### Pressure required for a target density in CaSi2 (R-3m)

Target: a density of 2.38 g/cm³ for CaSi2 (R-3m), within 0.01 g/cm³. Parameter: pressure. Method: PET-MAD-S 1.6 in UPET 0.3.1. Settings other than 0, 1, 2 and 4 GPa cannot be run.

Run 1 at 4 GPa gives 2.51 g/cm³.

Given that the present value is too high and that pressure raises the density, the appropriate next setting is 1 GPa. It gives 2.41 g/cm³.

A straight line through the last two points meets the target at about 0.1 GPa, so the next run is at 0 GPa, the nearest available setting. It gives 2.37 g/cm³.

The deviation from the target is within the tolerance, which ends the search.